### Finding the biaxial strain in the (001) plane that gives Si5Sn (I-4m2) a target volume per atom

For Si5Sn (I-4m2), find the biaxial strain in the (001) plane that gives a volume per atom of 22.28 Å³, within 0.07 Å³. Method LDA, program VASP 6.6.1. Choice of setting is restricted to -3, -1.5, 0, +1.5 and +3 %.

First run at 0 %: 21.91 Å³.

Because stretching a crystal usually gives it more volume and the current value is too low, +1.5 % is tried next. It gives 22.28 Å³. That meets the target of 22.28 Å³ within tolerance after two runs. Search complete.